The aim was a volume per atom of 25.959 Å³ for SiGe2Sn (P6_3mc), to within 0.050 Å³, by adjusting the biaxial strain in the (0001) plane. The calculations used GFN1-xTB in tblite 0.8.0. The available settings are limited to -1.6, -0.8, 0, +0.8 and +1.6 %, so the answer has to be taken from among these.

At +1.6 %, the calculation gives 26.263 Å³. At this point the result is too high. It is known that stretching a crystal usually gives it more volume, so the search moves to 0 %. This gives 25.738 Å³. A straight line through the last two runs reaches the target at about +0.67 %. The nearest available setting is +0.8 %, which gave 25.993 Å³. This meets the target within the tolerance. The search is complete after three runs.